Strain along [11-20] under uniaxial stress needed for a given mean nearest-neighbour distance in NaTi2O3 (P-3m1)

At what strain along [11-20] under uniaxial stress is the mean nearest-neighbour distance of NaTi2O3 (P-3m1) equal to 2.147 Å, within 0.002 Å? PBE calculations in VASP 6.6.1 give the answer. The search is limited to -3.6, -2.4, -1.2 and 0 %, as runs at other settings are not possible.

A run at 0 % yields 2.150 Å. So far the result is too high. Because stretching a crystal usually moves its atoms apart, the search moves to -1.2 %, which gives 2.142 Å. No setting meets the target. -1.2 % and 0 % are neighbours, and the target lies between their results, but neither is within the tolerance. The closest is 0 %, with 2.150 Å. A straight line between the two results reaches 2.147 Å at about -0.5 %.